# Lattice parameter b of SiGeO4 (P2_1) as a function of pressure

Problem: find the pressure for which the lattice parameter b of SiGeO4 (P2_1) equals 8.124 Å within a tolerance of 0.030 Å. Calculations use r2SCAN in VASP. Consider only 0, 2, 4 and 8 GPa, since runs at any other setting are not possible here.

We begin at 0 GPa and obtain 8.371 Å. The value so far is too high. Since pressure usually shortens the lattice parameters, the next setting is 4 GPa. It gives 8.003 Å.

A straight line through the last two runs reaches the target at about 2.7 GPa. The nearest available setting is 2 GPa, which gives 8.129 Å. Since this agrees with the target 8.124 Å within the tolerance, the search stops here.